The aim is to find the strain along [001] under uniaxial stress at which the transverse strain of Sr3V2O7 (I4/mmm) equals −0.22 %, within a tolerance of 0.05 %. The calculations use PBEsol in VASP 6.6.1. The set of settings at which calculations were possible is limited to -2, -1, +1 and +2 %.

Calculated at −1 %, the value is 0.25 %. The search has so far produced a value that is too high. As a crystal that is stretched in one direction usually shrinks across it, the next run is made at +1 %, which returns −0.24 %. Since this agrees with the target of −0.22 % to within the tolerance, the search concludes after two runs.